Using PBEsol in the unnamed plane-wave code, we look for the pressure at which the c-axis product of resistivity and mean free path of Pt2Si (I4/mmm) equals 6.06 ×10⁻¹⁶ Ω m² to within 0.01 ×10⁻¹⁶ Ω m². Keep in mind that calculations are available only at 0, 2, 4, 6 and 8 GPa, so the answer has to be one of these settings.

At 0 GPa, the first calculation yields 6.24 ×10⁻¹⁶ Ω m².

Result of the first run, at an extreme setting: too high. Settings on one side are therefore excluded, and 2 GPa is run next. It gives 6.20 ×10⁻¹⁶ Ω m².

The linear estimate through the last two runs is about 9.0 GPa. At 8 GPa, the nearest setting available, the result is 6.06 ×10⁻¹⁶ Ω m².

That is within the tolerance, which ends the search after three runs.